## SnC (zinc blende): lattice parameter a against share of C replaced by Ge

Aim: find the share of C replaced by Ge at which SnC (zinc blende) has a lattice parameter a of 5.6296 Å (tolerance 0.0500 Å). Method: r2SCAN, run in VASP 6.6.1. Only 0, 25, 50, 75 and 100 % can be run, and nothing else is available.

Began at 25 % and got 5.3286 Å. The value is too low, but a single run gives no direction. Tried 50 % next and got 5.5949 Å. That meets the target of 5.6296 Å within tolerance. No further runs needed.